Among 8 crystals that contain gallium, the search looks for one with a minimum direct gap of 1.269 eV (within 0.070 eV). Each candidate is calculated separately with HSE06 in the unnamed plane-wave code. The calculations use structures that had first been relaxed with rVV10.

Each candidate's mean atomic mass was available from the start and is listed below.

| candidate | structure | mean atomic mass (u) |
|---|---|---|
| AlGaBN3 | Amm2 | 25 |
| ScGaBN3 | Amm2 | 28 |
| AlGa2BN4 | Cm | 29 |
| AlGaBN3 | P-3m1 | 25 |
| GaP | P6_3/mmc | 50 |
| GaBP2 | P-6m2 | 36 |
| ScGaGe2S5 | P3m1 | 47 |
| GaInBN3 | Amm2 | 40 |

Within crystals that contain gallium, previous results show an opposite trend between the two properties: as the mean atomic mass increases, the minimum direct gap mostly decreases. The next candidate is chosen with this in mind.

First, GaInBN3 is calculated. Its minimum direct gap is 1.541 eV. That is above the target. The next candidate therefore has a higher mean atomic mass: ScGaGe2S5, at 47 u, which gives 1.275 eV. This is the crystal that was looked for, found after two runs.